The task is to find the biaxial strain in the (0001) plane at which the phonon-limited electron mobility at 300 K normal to the strained plane of ZnSiN2 (P3m1) reaches 444.55 cm²/(V s), within 5.00 cm²/(V s). This is answered by calculations with PBEsol in Quantum ESPRESSO 7.5. The mobility also draws on other calculations: HSE06 bands from VASP, and GGA electron–phonon couplings from Quantum ESPRESSO. The settings for which runs can be made are limited to -2, -1, 0, +1 and +2 %. Values between or beyond these cannot be calculated.

The initial calculation at 0 % yields 408.05 cm²/(V s). The value is too low, but the direction in which to move is not yet known. A second run is therefore made at +2 %, giving 356.10 cm²/(V s). A straight line through the last two runs reaches the target at about -1.4 %. The nearest available setting is -1 %, which gives 441.48 cm²/(V s). This is within the tolerance, and the search ends here.